### Search over the biaxial strain in its plane for a target band gap of HfTiAs2Br2 (single layer)

At which biaxial strain in its plane does the band gap of HfTiAs2Br2 (single layer) come to 1.49 eV, within 0.01 eV? This is determined with PBE in VASP. Calculations are available for 0, +1, +2 and +4 % only.

A first run at 0 % gives 1.28 eV. A value that is too low was obtained in the first run, which used the extreme setting. Only one side is therefore left, and +2 % is run next, giving 1.41 eV.

From the last two runs, a straight line suggests about +3.2 %. The closest setting available is +4 %, which yields 1.49 eV. The target of 1.49 eV is met within the tolerance, and the search is stopped.